For Al5GaN6 (P31m), we search for the biaxial strain in the (10-10) plane that brings the band gap to 3.314 eV, allowing a deviation of 0.030 eV. All runs use LDA in CP2K 2026.2. These calculations start from structures that had already been relaxed with PBEsol. Only the following settings are available for runs: 0, +1, +2 and +3 %.

We begin at 0 % and obtain 3.839 eV. The result at the extreme setting exceeds the target, which leaves settings on a single side. Of these, +1 % is the next to run, and it returns 3.754 eV. Not far enough yet. The next setting along the same direction is +2 %, and it gives 3.552 eV. If the value changes linearly, the target lies at about +3.2 %. So we take +3 %, the nearest setting, and find 3.331 eV. Since this is within the tolerance, the search is finished after four runs.